The question addressed is at which biaxial strain in the (0001) plane the density of TaNb2N3 (P-6m2) reaches 9.874 g/cm³, within 0.020 g/cm³. This is answered by PET-OMat-S calculations in UPET. Calculations can be carried out only at the following settings: 0, +0.75, +1.5 and +2.25 %.

A first run was made at 0 %, giving 10.237 g/cm³.
With the value so far being too high, the search is moved towards +0.75 %, because stretching a crystal usually lowers its density. This run gives 10.114 g/cm³.
A straight line through the last two runs reaches the target at about +2.21 %. The nearest available setting, +2.25 %, was run next and gave 9.877 g/cm³.
This agrees with the target of 9.874 g/cm³ within the tolerance. The search is therefore completed, after three runs.